**On the volume per atom required for a given pressure in Ge (Pm-3m)**

Using the unnamed code and BLYP, a series of runs was performed on Ge (Pm-3m) to locate the volume per atom at which its pressure equals 8 GPa within 1 GPa. Calculations are available only at 19.265, 21.016, 21.892 and 22.769 Å³.

The value obtained at 21.016 Å³, the starting point, is 2 GPa. The result up to this point is too low. Given that a smaller volume means a higher pressure, the setting 19.265 Å³ is taken next, and it gives 8 GPa. The tolerance is satisfied with this run, which concludes the search after two runs.